### A target mean nearest-neighbour distance among crystals that contain copper

Here the search runs over 11 crystals that contain copper, seeking a mean nearest-neighbour distance of 2.56 Å within 0.03 Å. We compute one candidate at a time, with PBEsol+U in VASP 6.6.1.

The candidates and their known mean atomic masses are as follows.

```
candidate            mean atomic mass (u)
VCu3Te4 (P-43m)                     94.00
GaCuO2 (P6_3/mmc)                   41.32
GdCu (CsCl type)                   110.40
CuScO2 (R-3m)                       35.12
CdCu2SnO4 (C2/m)                    52.78
HfZnCu2S4 (I-42m)                   62.40
CeCu2BiSe2O2 (P4mm)                 83.27
Mg3Cu2O5 (I4/mmm)                   28.00
GaCuSeS (Cc)                        61.08
CdCu2GeSe4 (I-42m)                  78.50
CuScO2 (P4/mmm)                     35.12
```

Among crystals that contain copper, a higher mean atomic mass has mostly gone together with a larger mean nearest-neighbour distance in earlier results, and we use this to choose.

1. Our first choice is HfZnCu2S4. Its mean nearest-neighbour distance is 2.30 Å.
2. Since this falls short, we choose a candidate with a higher mean atomic mass, namely CeCu2BiSe2O2 (83.27 u). Its result is 2.40 Å.
3. To bring the value up, we pick VCu3Te4, whose mean atomic mass of 94.00 u is higher. This yields 2.54 Å.

So this crystal is the answer, matching 2.56 Å closely enough.